**Screening of crystals of three elements for a chosen value of the minimum direct gap**

The aim is to find, among 13 crystals of three elements, one with a minimum direct gap of 1.2 eV to within 0.1 eV. I compute the minimum direct gap for one candidate at a time using r2SCAN in the unnamed plane-wave code. Earlier calculations give the mean nearest-neighbour distance for each candidate, as summarised below.

| candidate | structure | mean nearest-neighbour distance (Å) |
|---|---|---|
| HfSiO4 | Cmmm | 1.84 |
| CrBiO3 | R3c | 2.05 |
| ZnCd5Te6 | P3m1 | 2.79 |
| HgPbS2 | P-4m2 | 2.65 |
| GaI3O9 | P6_3 | 1.83 |
| Al5As4P | Cm | 2.43 |
| Sr3Sn2O7 | I4/mmm | 2.17 |
| Sc5InN6 | P2/m | 2.24 |
| Ca2Nb2O7 | C2/m | 1.94 |
| Si2CN4 | P2_1/m | 1.58 |
| Al5As4P | Imm2 | 2.42 |
| Nb2Pd3S8 | Pbam | 2.36 |
| Sc2SeC | R3m | 2.25 |

In earlier results for crystals of three elements, candidates with a larger mean nearest-neighbour distance mostly showed a smaller minimum direct gap. I choose the next candidate accordingly.

The first candidate is Sr3Sn2O7, for which I obtain 3.4 eV.

Too high. A crystal with a larger mean nearest-neighbour distance comes next, namely ZnCd5Te6 at 2.79 Å, which gives 1.1 eV.

The value agrees with 1.2 eV within the tolerance, so this crystal is the answer to the search.